The aim is to find, among 12 crystals that contain indium, a crystal whose effective electron mass is 0.23 mₑ to within 0.02 mₑ. Each candidate is calculated in turn with revTPSS using VASP. Before these calculations, all structures had been relaxed with r2SCAN.

Earlier calculations already give the band gap for every candidate, as listed here:

| candidate | structure | band gap (eV) |
|---|---|---|
| AlInCu2O4 | P2/m | 1.06 |
| Sc2GaIn2N5 | R-3m | 1.63 |
| Al2InSb2As | Cm | 0.74 |
| ZnIn4CdS8 | F-43m | 1.36 |
| YScIn2N4 | C2/m | 1.80 |
| ScInCu2O4 | P2/m | 1.35 |
| Ga4In4AsP7 | Pm | 0.98 |
| ScZnInO4 | R3m | 1.82 |
| LaIn2BiO6 | Pmn2_1 | 2.91 |
| Ga4In4As3P5 | Amm2 | 0.68 |
| AlIn3O6 | R3 | 1.80 |
| Ga2In2GeO8 | C2/m | 1.70 |

For crystals that contain indium, earlier results show that the effective electron mass is mostly larger where the band gap is larger, so the search follows that trend. The search begins with AlIn3O6, for which the effective electron mass is 0.20 mₑ. The result is too low, so a crystal whose band gap is larger comes next. That is ScZnInO4 (1.82 eV), which gives 0.25 mₑ. This is the one we were after, which ends the search after two runs.